The task is to find, among 15 crystals of space group Pm that contain nitrogen, one with a mean nearest-neighbour distance of 1.84 Å ± 0.02 Å. Candidates are calculated one after another with r2SCAN in VASP 6.6.1.

Known values of the mean atomic mass for the candidates are as follows.

| candidate | mean atomic mass (u) |
|---|---|
| SiGeSn4N8 | 49.12 |
| ScGa3N4 | 38.77 |
| Al3Ga3In2N8 | 39.49 |
| ZnAl2SiN4 | 25.43 |
| Sc2AlBN4 | 22.97 |
| YScIn2N4 | 52.44 |
| Ga2B2SbAsN2 | 48.22 |
| SiGe3Sn2N8 | 42.53 |
| La2Sc2N3F3 | 46.67 |
| AlGa2BN4 | 29.16 |
| AlGaB4N6 | 18.67 |
| ScAl3N4 | 22.74 |
| SiSn5N8 | 52.41 |
| Hf3SiGe2N8 | 58.63 |
| Si5GeN8 | 23.22 |

In earlier results for crystals of space group Pm that contain nitrogen, those with a higher mean atomic mass mostly also had a larger mean nearest-neighbour distance. This trend is used to decide which candidate to try next.

The first candidate is Hf3SiGe2N8, with a mean nearest-neighbour distance of 1.87 Å. The value is too high, so the search turns to a lower mean atomic mass: SiSn5N8, at 52.41 u, gives 1.95 Å. SiSn5N8 takes the value further from the target, not closer, which shows that the mean atomic mass is only part of the picture. The search carries on. Since the value is too high, the next crystal should have a lower mean atomic mass. The choice is SiGe3Sn2N8, at 42.53 u, and it yields 1.83 Å. With this the search is complete. This crystal meets the target of 1.84 Å within the tolerance.